To find an effective hole mass of 0.176 mₑ, within 0.020 mₑ, among 9 crystals that contain tellurium, I ran GLLB-SC calculations in GPAW for one candidate after another. Structural relaxation was carried out separately, with r2SCAN, prior to these calculations.

Earlier calculations provide the minimum direct gap for every candidate, as shown in the following table.

```
candidate	structure	minimum direct gap (eV)
YAgTeS	Pmm2	1.41
SrCaTe2	P4/mmm	3.35
MgPbTeSe	P3m1	2.78
Pb2TeS	Pmm2	1.23
ZnCdHgTe3	Cm	0.69
Cd4Te2SeS	P-42m	1.20
ZnCd3Te4	P3m1	1.29
Zn8TeSe3S4	P3m1	0.81
Zn2CdHgTe4	Cm	0.83
```

Earlier results for crystals that contain tellurium show that those with a larger minimum direct gap mostly also have a larger effective hole mass, and this is used to guide the choice of candidates. Starting with Zn2CdHgTe4, the result is 0.142 mₑ. Since the result is below the target, I chose a crystal with a larger minimum direct gap, namely Pb2TeS (1.23 eV), which gave 0.162 mₑ. This crystal is accordingly the one that was being looked for, and no further candidates need to be examined.